I want to know at what strain along [001] under uniaxial stress the uniaxial stress of TiCo2 (cubic Laves) comes to 7.4 GPa, within 0.8 GPa, and I determine this from PBEsol calculations run in GPAW 26.7.0. My runs are limited to -3, -1.5, +1.5 and +3 %.

Starting point: -3 %, with a result of -8.0 GPa. The value so far is too low. Since more stretching needs more tensile stress, I moved to +1.5 %, which gave 3.8 GPa. From the last two runs, a linear estimate points to about +2.9 %, so I chose +3 % as the nearest available setting. It gives 7.3 GPa. The result is within tolerance of the target, so no further runs are needed. Total: three runs.

The table below lists every run described above, in the order I made them.

| strain (%) | uniaxial stress (GPa) |
|---|---|
| -3 | -8.0 |
| 1.5 | 3.8 |
| 3 | 7.3 |